BiO2 (P4_2/mnm): pressure required for a target volume per atom

The pressure is sought at which BiO2 (P4_2/mnm) has a volume per atom of 15.79 Å³, within 0.05 Å³, using calculations with MACE-MPA-0 in MACE. No settings other than 0, 2, 4 and 8 GPa were accessible to the calculations.

A first calculation at 4 GPa gives 15.41 Å³. Since pressure lowers the volume per atom and the present value is too low, 2 GPa is the natural next setting. It yields 15.64 Å³.

Drawn through the last two runs, a straight line meets the target at about 0.7 GPa. The next run is at 0 GPa, the nearest setting, and gives 15.90 Å³. The target of 15.79 Å³ lies between the results for the neighbouring settings 0 GPa and 2 GPa, yet neither comes within the tolerance. The closer is 0 GPa, with 15.90 Å³, and a straight line between the two results reaches the target at about 0.8 GPa.